Which of 8 crystals of space group I-42m has a band gap of 1.5 eV, within 0.1 eV? We calculate the band gap for one candidate at a time, with LDA (VWN) in FLEUR. The structures used here come from an earlier relaxation with r2SCAN. Each candidate's mean atomic mass is known in advance. It is listed below.

| candidate | mean atomic mass (u) |
|---|---|
| NaLaHf2O6 | 61.5 |
| GaInAu2S4 | 88.3 |
| GaInCu2S4 | 55.0 |
| Cu2HgSiTe4 | 108.3 |
| Li2HgSiSe4 | 69.8 |
| Zn2AlCuS4 | 43.7 |
| GaInAg2S4 | 66.1 |
| GaCd2AgS4 | 66.3 |

For crystals of space group I-42m, earlier results link mean atomic mass and band gap. Where the mean atomic mass is higher, the band gap is mostly smaller. This helps us pick candidates.

First we calculate GaInAu2S4. Its band gap is 0.0 eV. This is too low. So we pick a crystal with a lower mean atomic mass: GaInAg2S4, with 66.1 u. It gives 0.2 eV. Too low. We need a lower mean atomic mass, so we take Zn2AlCuS4 (43.7 u). It gives 1.6 eV. So this is the crystal we were looking for.